### Which of the crystals of space group I-42d comes closest to the wanted lattice parameter a

Candidates from a set of 9 crystals of space group I-42d are calculated in turn, with PBE+D3(BJ) in Quantum ESPRESSO, until one has a lattice parameter a within 0.040 Å of 4.711 Å. Known values of mean atomic mass for the candidates are listed below.

| candidate | mean atomic mass (u) |
|---|---|
| ZnCl2 | 45 |
| GaCuS2 | 49 |
| SiS2 | 31 |
| GeSiC2 | 31 |
| SiSnC2 | 43 |
| SnS2 | 61 |
| SiPbC2 | 65 |
| GaCuSe2 | 73 |
| GaCuTe2 | 97 |

The choice is guided by earlier results for crystals of space group I-42d. In these, a higher mean atomic mass mostly accompanies a larger lattice parameter a. For the first candidate, GeSiC2, the calculated lattice parameter a is 4.462 Å. The result falls short of the target. The next candidate should have a higher mean atomic mass, and ZnCl2, at 45 u, is chosen. It yields 5.306 Å. A value above the target calls for a lower mean atomic mass. The choice is SiSnC2, whose mean atomic mass is 43 u, and its result is 4.715 Å. This crystal fulfils the condition. The search ends after three runs.